This search determines the pressure that brings the band gap of Rb2SeI3Cl3 (R3m) to 0.545 eV, within 0.040 eV. Calculations use PBEsol and are performed in VASP. Runs are available only at the following settings: 0, 2, 4 and 6 GPa.

Starting at 0 GPa, the result is 1.291 eV. The first run used a setting at one end of the available range and gave a value above the target. Only settings on one side remain. The next run uses 4 GPa and gives 0.736 eV. A straight line through the last two runs reaches the target at about 5.4 GPa. The nearest available setting is 6 GPa, which gives 0.565 eV. This is within the tolerance, and the search ends.